### Selection of crystals that contain titanium by Debye temperature

The objective is to find, among 14 crystals that contain titanium, a crystal whose Debye temperature is 344 K within 20 K. Each candidate is calculated separately with PBEsol in the unnamed code.

The table below lists the volume per atom of each candidate, as known from earlier calculations.

| candidate | structure | volume per atom (Å³) |
|---|---|---|
| Ti4Co4Sb3As | P-43m | 15.86 |
| HfTiSe4 | P2_1 | 21.18 |
| TiVSi4 | F222 | 13.08 |
| Sr2TiNbO6 | I4/m | 12.33 |
| TiNbCN | I4_1md | 10.22 |
| Ti2AlCuO6 | R3 | 9.70 |
| ZrTiVN3 | I4mm | 10.04 |
| TiTa2CN2 | P-6m2 | 10.51 |
| Ti4Pd3PtGe4 | P-43m | 17.06 |
| Sr2Ti2P2OF2 | I4/mmm | 16.57 |
| Ti2TaW5 | I4/mmm | 15.77 |
| ZrTiAg | P4/nmm | 18.48 |
| Ti6AlSnC2 | Fm-3m | 14.48 |
| TiVSi2Ge2 | F222 | 13.94 |

Within crystals that contain titanium, earlier results show a lower Debye temperature for most of those with a larger volume per atom. This serves as a guide in choosing among the candidates. The initial candidate is Sr2Ti2P2OF2, which gives 439 K. To lower the result, the next crystal has a larger volume per atom: ZrTiAg, at 18.48 Å³. Its calculation gives 306 K. A straight line through the last two results puts the target at a volume per atom of about 17.93 Å³. Of the remaining candidates, Ti4Pd3PtGe4 comes nearest (17.06 Å³), and it gives 345 K. The crystal sought has thus been found after three runs.